Question: at which biaxial strain in its plane does the band gap of SnSb2Te2S2 (single layer) reach 0.390 eV, within 0.005 eV? Calculations with PBEsol in VASP answer it. Only the settings -1, -0.5, 0, +0.5 and +1 % are available for runs.

First run: 0 %, giving 0.429 eV. The result exceeds the target. A second run, at +1 %, shows the direction and gives 0.392 eV. This lies within the tolerance of the target, so no further run is needed. Total: two runs.